# Finding the biaxial strain in the (001) plane that gives HfSnO4 (Cmmm) a target density

The target here is a density of 7.853 g/cm³ for HfSnO4 (Cmmm), accepted within 0.020 g/cm³. Runs at different values of the biaxial strain in the (001) plane are calculated with PBE in the unnamed plane-wave code until one meets it. Only the settings 0, +1, +2 and +3 % can be computed.

The search starts at +3 %, where the result is 7.516 g/cm³. So far the value is too low. It is known that stretching a crystal usually lowers its density, and this points to +2 % as the next setting. The run there returns 7.626 g/cm³. The last two results define a straight line that reaches the target at about −0.1 %. Since the closest setting available is 0 %, the next run uses it and gives 7.843 g/cm³. With this result inside the tolerance, the workflow stops, having used three runs in total.